### Picking a crystal by Young's modulus from among crystals with the cubic perovskite structure

Our goal is to find, among 10 crystals with the cubic perovskite structure, a crystal with a Young's modulus of 42.14 GPa, to within 9.00 GPa. The Young's modulus is calculated with PET-OMAD-S in UPET, one candidate at a time.

Here is the volume per atom for each candidate, known from earlier calculations:

```
candidate  volume per atom (Å³)
CsPbI3                     48.7
KCdCl3                     27.4
BaWO3                      13.1
SrTaO3                     13.0
BaZrO3                     14.6
PbZrO3                     14.2
NaZnF3                     12.7
CsPbCl3                    35.4
CaTiO3                     11.3
TlPbI3                     47.0
```

For crystals with the cubic perovskite structure, earlier results suggest that a larger volume per atom mostly goes with a lower Young's modulus. That tells us which candidate to try.

We start with NaZnF3, and its Young's modulus comes out as 83.14 GPa. The result exceeds the target. The next choice, BaZrO3, has a larger volume per atom of 14.6 Å³ and gives 231.14 GPa. That went the wrong way: BaZrO3 took us away from the target. The volume per atom is only a rough guide. With the last result too high, TlPbI3 is chosen next for its larger volume per atom of 47.0 Å³. Its calculation gives 13.51 GPa. With the value below the target, CsPbCl3 is tried next for its smaller volume per atom of 35.4 Å³. The result is 26.25 GPa. As the result falls short of the target, KCdCl3, with a smaller volume per atom of 27.4 Å³, is calculated next and gives 35.97 GPa. That settles it: this is the crystal we were looking for, found after five runs.